Volume per atom of RuO4 (C2/c) as a function of pressure

The aim is the pressure giving RuO4 (C2/c) a volume per atom of 12.32 Å³, within 0.10 Å³, found by vdW-DF-C09 calculations in SIESTA. The computed data cover only the settings 0, 2, 4, 6 and 8 GPa.

The first run, at 0 GPa, gives 14.01 Å³. The result is too high, and because pressure lowers the volume per atom, the correction points toward 2 GPa. The run there gives 12.98 Å³.

A straight line through the last two runs reaches the target at about 3.3 GPa, and the nearest available setting, 4 GPa, gives 12.36 Å³. The result matches the target of 12.32 Å³ within the tolerance, so the search ends after three runs.